Calculations at the GLLB-SC level in GPAW were used to locate the strain along [010] under uniaxial stress at which Mg3Zn3Al4N8 (C2) attains a minimum direct gap of 3.640 eV, to within 0.001 eV. The geometries were taken from earlier relaxations performed with r2SCAN. Runs can be carried out only at -3, -1.5, 0, +1.5 and +3 %, with no intermediate settings.

The first run, at 0 %, gives 3.564 eV.

As the value falls short of the target and one run alone gives no indication of direction, we tried +1.5 % next and obtained 3.493 eV.

The linear estimate based on the last two runs is about -1.6 %, and the closest setting that can be used, -1.5 %, gives 3.638 eV.

This moves toward the target without reaching it, and the next run, further on at -3 %, yields 3.640 eV.

This value is within the tolerance, so the search ends after four runs.

The following table gathers the complete set of runs from the preceding discussion, ordered as they were made.

<table>
<tr><th>strain (%)</th><th>minimum direct gap (eV)</th></tr>
<tr><td>0</td><td>3.564</td></tr>
<tr><td>1.5</td><td>3.493</td></tr>
<tr><td>-1.5</td><td>3.638</td></tr>
<tr><td>-3</td><td>3.640</td></tr>
</table>